Which of 9 crystals of space group Pmmm has a formation energy of -1.411 eV/atom, within 0.100 eV/atom? We answer this one candidate at a time. Each calculation uses MACE-MPA-0 in MACE.

The mean nearest-neighbour distance of every candidate is known from earlier calculations. It is shown below.

```
candidate   mean nearest-neighbour distance (Å)
Hf3TiN4                                   2.220
BaSrZrRuO6                                2.212
MgZnCdSnO4                                2.319
MnFeNiPt                                  2.629
Zr2HfGeO8                                 2.035
GaCu3                                     2.584
Au3Pd3Ir4                                 2.710
HfTi2NbSi4                                2.596
AlCuAgPt                                  2.647
```

The choice rests on earlier results for crystals of space group Pmmm. There, a larger mean nearest-neighbour distance mostly comes with a higher formation energy.

We start with Zr2HfGeO8. The result is -3.050 eV/atom. The result lies below the target. So we move to a larger mean nearest-neighbour distance. MgZnCdSnO4, with 2.319 Å, gives -1.414 eV/atom. This crystal is the one we were looking for. The search ends.